# Locating a crystal of a given band gap among crystals that contain niobium

The study searches 10 crystals that contain niobium for one with a band gap of 0.5 eV, within 0.1 eV. We compute the band gap for one candidate after another, using HSE06 in VASP. Earlier calculations give the mean nearest-neighbour distance of each candidate, as the table lists.

```json
[
  {"candidate": "NbCu3S4 (I-42m)", "mean nearest-neighbour distance (Å)": 2.30},
  {"candidate": "KNaNb2O6 (Pmma)", "mean nearest-neighbour distance (Å)": 2.13},
  {"candidate": "Nb2O5 (C2/m)", "mean nearest-neighbour distance (Å)": 1.84},
  {"candidate": "NbCoSi (half-Heusler)", "mean nearest-neighbour distance (Å)": 2.41},
  {"candidate": "NbAg3Te3Se (Ima2)", "mean nearest-neighbour distance (Å)": 2.62},
  {"candidate": "NbCu3Se4 (I-42m)", "mean nearest-neighbour distance (Å)": 2.43},
  {"candidate": "NbCu3Te4 (I-42m)", "mean nearest-neighbour distance (Å)": 2.60},
  {"candidate": "Mg2NbAlO6 (Fm-3m)", "mean nearest-neighbour distance (Å)": 2.01},
  {"candidate": "TaNb3Ga4O16 (C2)", "mean nearest-neighbour distance (Å)": 1.92},
  {"candidate": "NbSi2 (I4/mmm)", "mean nearest-neighbour distance (Å)": 2.67}
]
```

The search draws on earlier results for crystals that contain niobium, in which the band gap is mostly smaller where the mean nearest-neighbour distance is larger. Our first calculation, on NbSi2, returns 0.0 eV. The value falls short, so we move to NbCu3Te4, with a smaller mean nearest-neighbour distance of 2.60 Å. It returns 0.5 eV. It is the crystal the search is after, so no further candidate is checked.